### Biaxial strain in the (110) plane as a means to set the mean nearest-neighbour distance of AlGaCdS4 (I-4)

For AlGaCdS4 (I-4), the mean nearest-neighbour distance is to reach 2.298 Å, within 0.001 Å. The biaxial strain in the (110) plane needed for this is found with PBEsol calculations in GPAW. Values can be obtained at -3, -2, -1 and 0 %, but not in between.

A first run is made at −3 %. The result is 2.294 Å.

The next run uses −1 % and gives 2.303 Å. This choice follows from the last result, which was too low, and from the fact that stretching a crystal usually moves its atoms apart.

A straight line through the last two runs reaches the target at about −2.1 %. The nearest setting available is −2 %. It gives 2.298 Å.

The result is close enough to the target. The search took three runs.

All runs described above are collected in the following table. They appear in the order of calculation.

<table>
<tr><th>strain (%)</th><th>mean nearest-neighbour distance (Å)</th></tr>
<tr><td>−3</td><td>2.294</td></tr>
<tr><td>−1</td><td>2.303</td></tr>
<tr><td>−2</td><td>2.298</td></tr>
</table>